Calculations with PET-OMat-S in UPET 0.3.1 are used to find the biaxial strain in the (001) plane at which the volume per atom of Ni3PdSi4 (Pm) comes to 12.95 Å³, within 0.01 Å³. For this question the available settings are -0.75, 0, +0.75 and +1.5 %. No other values can be computed.

A first run is made at 0 %. It gives 12.87 Å³. Here the value is too low, and stretching a crystal usually gives it more volume. This points to +0.75 % as the next setting, which yields 12.95 Å³. This meets the target of 12.95 Å³ within the tolerance, and no further runs are needed.